13 crystals that contain silicon are candidates. Target Debye temperature: 192.89 K, within 20.00 K. Each is calculated in turn with SevenNet-l3i5 in SevenNet 0.13.0. Mean atomic mass is known for all candidates and listed here:

| candidate | structure | mean atomic mass (u) |
|---|---|---|
| MoSi2C3 | Imm2 | 31.4 |
| Si4GeC5 | R3m | 24.5 |
| SrZrNi4Si4 | P4mm | 52.6 |
| In4Si2GeSnO14 | Cm | 42.3 |
| SnSiO3 | P2/c | 39.0 |
| ScInSi2O7 | C2 | 29.8 |
| Zr2HfSiO8 | Pmmm | 43.1 |
| Pd6Si5Ge | P4mm | 71.0 |
| BaGa2Si2O8 | P-3 | 35.5 |
| Ba6SiGeO10 | I-42m | 60.3 |
| CsAlSiO4 | P6_3 | 36.0 |
| Pt4SiGe | Pmc2_1 | 146.8 |
| Mn2SiO4 | spinel | 28.9 |

For crystals that contain silicon, earlier results link a higher mean atomic mass mostly to a lower Debye temperature, which guides the next choice.

Run 1 is Si4GeC5, with Debye temperature at 857.11 K. This is too high, so a crystal with a higher mean atomic mass is taken next: Pt4SiGe, whose mean atomic mass is 146.8 u. It gives 136.10 K. The result is too low, so Pd6Si5Ge follows, its mean atomic mass lower at 71.0 u. Result 179.98 K. It is within tolerance, so this is the crystal sought.